**A search over pressure for a given volume per atom in InBi3S6 (R3m)**

At what pressure does the volume per atom of InBi3S6 (R3m) come to 24.799 Å³, within 0.050 Å³? Calculations with rev-vdW-DF2 in VASP will settle this. We should keep in mind that runs can only be made at the following settings: 0, 0.5, 1 and 1.5 GPa.

The first run, at 0 GPa, gives 25.169 Å³.

The value so far is too high. Since pressure lowers the volume per atom, the next setting should lie on the side this indicates, and so we take 1 GPa, which gives 24.482 Å³.

From a linear estimate based on the last two runs, the target should lie near 0.54 GPa. The run at 0.5 GPa, as close as the settings allow, gives 24.791 Å³.

This result is within the tolerance, so the search is finished.